Here is our question. Which of 9 crystals of space group Pmn2_1 that contain selenium has a density of 4.3 g/cm³, within 0.1 g/cm³? We calculate the density for one candidate at a time, using PET-OMat-S in UPET 0.3.1.

Each candidate has a known mean atomic mass. The following table lists them.

| candidate | mean atomic mass (u) |
|---|---|
| Cd2TeSe | 107.85 |
| In2SeS | 85.17 |
| Zn2SeS | 60.45 |
| Mg3Zn3Se4S2 | 54.09 |
| Zn2TeSe | 84.33 |
| MgCuSe2 | 61.45 |
| CuAgAs2Se2 | 79.87 |
| MgCdSe2 | 73.66 |
| MgZnSe2 | 61.91 |

Here is a useful pattern from earlier results. Among crystals of space group Pmn2_1 that contain selenium, the density is mostly higher when the mean atomic mass is higher. This guides the search. Let us begin with Mg3Zn3Se4S2. Its density is 3.7 g/cm³. The value lies below the target. The next candidate should have a higher mean atomic mass. MgCdSe2 has 73.66 u, and it gives 4.3 g/cm³. This is the crystal we were looking for. The search stops here.